At which share of S replaced by Te does the band gap of CsGaS2 (C2/c) come to 3.0 eV, within 0.1 eV? The search answers this with PBE calculations in VASP. Calculations are available only at 0, 25, 50, 75 and 100 %.

The starting point is 75 %. There the value is 1.7 eV. This value is too low. One run does not show which way to go. A second run is therefore made at 25 %. It gives 2.5 eV. Further in the same direction lies 0 %. The run there gives 3.0 eV. This value is close enough to the target. The search is complete.